### Tuning the reflectance at 589 nm of PbS (Cmcm) by pressure

Sought: the pressure that gives PbS (Cmcm) a reflectance at 589 nm of 43.59 % ± 0.20 %. Method: r2SCAN+rVV10. Program: VASP. Calculations are available only at 0, 2, 4, 6 and 8 GPa.

The search begins at 0 GPa with a result of 41.99 %. The value from the first run, taken at the outermost setting, was too low. This left one side of the range open, and 2 GPa was tried next, with the result 43.49 %. This meets the target within the tolerance. No further runs were made.